This study searches among 15 crystals of three elements for one with an effective hole mass of 1.1 mₑ, to within 0.1 mₑ, calculating candidates one by one with PBE in GPAW. Previous calculations supply the band gap of all candidates, as shown in the table below.

```
candidate  structure  band gap (eV)
Si7GeC8           Pm            2.1
Na4SnS4      P-42_1c            2.1
Li2HgI4        P-42m            1.7
NaAgO         I4/mmm            1.3
Si2Ge3Sn          Cc            0.4
LiAl5S8        F-43m            2.2
Li2HCl        P4/mbm            2.8
Zn4TeSe3          Cm            0.8
Y2ZrO5          Cmcm            4.4
Al2InAs3        P3m1            0.6
K6ZnTe4       P6_3mc            1.6
ZnHg2S3           C2            1.6
Zr3HfO8         Immm            3.6
CaCO3           R-3c            5.1
Ga3BAs4        P-43m            0.5
```

The search is guided by a trend seen in earlier results for crystals of three elements, where a larger band gap mostly comes with a larger effective hole mass.

Starting with ZnHg2S3, we obtain 0.8 mₑ. As the result falls short of the target, we turn to a crystal with a larger band gap, namely Na4SnS4 (2.1 eV), which yields 1.1 mₑ. This crystal is therefore the one that was looked for, and the search ends here.